Mean nearest-neighbour distance of crystals that contain iron: screening for a target value

Target: mean nearest-neighbour distance of 2.1036 Å, within 0.0300 Å, among 13 crystals that contain iron. Method SevenNet-0, program SevenNet 0.13.0, one candidate per run.

For every candidate the mean atomic mass is known beforehand. It is given below.

| candidate | structure | mean atomic mass (u) |
|---|---|---|
| MnFe2Pd5Pt2 | P4mm | 109 |
| LaFeS3 | cubic perovskite | 58 |
| KZr2FeO6 | Amm2 | 37 |
| FeNiF4 | Cmmm | 32 |
| YFe3 | R-3m | 64 |
| FeSb2 | Pnnm | 100 |
| CrGa2Fe | P4/mmm | 62 |
| FeCoPd2 | Pmmm | 82 |
| FeNi | Imma | 57 |
| Al2Fe5 | R-3m | 48 |
| MnFeBi2O6 | P4/mmm | 62 |
| FeBO3 | R-3c | 23 |
| FeSn2 | I4/mcm | 98 |

Previous results show that, for crystals that contain iron, the mean atomic masses and mean nearest-neighbour distances mostly rise together: a higher mean atomic mass goes with a larger mean nearest-neighbour distance. The choice was made accordingly.

The first candidate is LaFeS3. Its mean nearest-neighbour distance comes out as 2.4451 Å. This is too high, so a crystal with a lower mean atomic mass is taken next: FeNiF4, with 32 u. It gives 2.0190 Å. From a straight line through the latest two points, a mean atomic mass of about 37 u is expected. KZr2FeO6 (37 u) is calculated next: 2.0928 Å. This matches the target within the tolerance, and the search ends with this crystal.